Aim: find which of 13 films that contain oxygen has an electron affinity of 2.779 eV, within 0.200 eV. The electron affinity is calculated with PBE0@PBE in GPAW, one candidate at a time. The structures used here come from a relaxation with LDA. That step came first. Known values of band gap from earlier calculations are given in the table for each candidate.

```
candidate      crystal structure                    film  band gap (eV)
SnSiO4(010)                 Cmmm                   9.6 Å          4.029
HfO2(100)               P4_2/nmc                   5.3 Å          4.826
Ge3Se2O4(101)                  –  7 Å, Se at the surface          2.009
CO2(100)                P4_12_12                   4.0 Å          7.509
ZrHfO4(010)                 Pmmn                   3.5 Å          6.236
SiO2(110)                      –  12 Å, O at the surface          6.593
HfGeO4(100)                 Cmmm                   6.5 Å          4.341
ZnO(100)                P4_2/mnm                  11.1 Å          3.546
GeO2(101)                      –   7 Å, O at the surface          3.548
InHO2(100)                Pmn2_1                   9.8 Å          4.290
Bi2SeO2(101)              I4/mmm                  11.0 Å          2.815
Ta2O5(010)                  Cmmm                   6.5 Å          4.493
YTaO4(010)                  P2/c                  10.7 Å          6.925
```

The choice uses a trend seen before in films that contain oxygen. Crystals of this kind with a larger band gap mostly have a smaller electron affinity. First candidate: Ge3Se2O4(101). Its electron affinity comes out at 4.033 eV. Too high. So the next candidate has a larger band gap. This is ZnO(100), at 3.546 eV. Result: 3.976 eV. The last result is too high, so the search moves to a larger band gap. HfO2(100) (4.826 eV) gives 1.164 eV. A straight line through the last two results puts the target at a band gap of about 4.091 eV. Closest among those left is SnSiO4(010) (4.029 eV), which gives 4.613 eV. A straight line through the last two results puts the target at a band gap of about 4.453 eV. Of the candidates left, Ta2O5(010) comes nearest with 4.493 eV, and it gives 2.695 eV. The result is within the tolerance. This crystal is the answer. The search took five runs.